# Target strain normal to the plane for VMoC (P3m1): search over biaxial strain in the (11-20) plane

The aim is to find the biaxial strain in the (11-20) plane at which VMoC (P3m1) has a strain normal to the plane of 0.561 %, to within 0.050 %. Calculations use PBE in Quantum ESPRESSO 7.5. Runs are possible only at -1, -0.5, +0.5 and +1 %, so the answer is limited to these settings.

The first run, at +0.5 %, gives −0.253 %. Setting −0.5 % is tried next and gives 0.265 %. The choice follows from the last result being too low, since a crystal that is stretched in a plane usually gets thinner across it.

The straight line through the last two results meets the target at roughly −1.07 %. Running at the nearest setting, −1 %, gives 0.539 %. With this, the target is met and the search is complete.